We search 10 crystals that contain nitrogen for a band gap of 3.742 eV within 0.100 eV, computing one candidate at a time with GLLB-SC in GPAW. The structures come from an earlier relaxation with PBEsol, not with the method used here.

You start from the known mean atomic masses of the candidates, listed below.

```
candidate,structure,mean atomic mass (u)
Sc2AlN3,P-3m1,26
Ti2N2O,Cmc2_1,28
ZrSi3GeSnN8,R3m,34
Zr2HfSi2GeN8,Cm,43
ScAlInN3,P3m1,38
ZrSi5N8,I-4,25
TiCdN2,R-3m,47
ZrSi2N4,P2_1/m,29
Li4NCl,R-3m,13
Ga3AlN4,Cc,37
```

Among crystals that contain nitrogen, those with a higher mean atomic mass mostly have a smaller band gap in earlier results, and this guides our choice.

The search begins with ZrSi3GeSnN8. The calculation yields a band gap of 2.183 eV. The result lies below the target. You move to a lower mean atomic mass and pick ZrSi5N8 (25 u), which yields 5.522 eV. A straight line through the last two results puts the target at a mean atomic mass of about 30 u. Of the candidates left, ZrSi2N4 comes nearest with 29 u, and it gives 3.696 eV. That matches the target of 3.742 eV, and the search ends after three runs.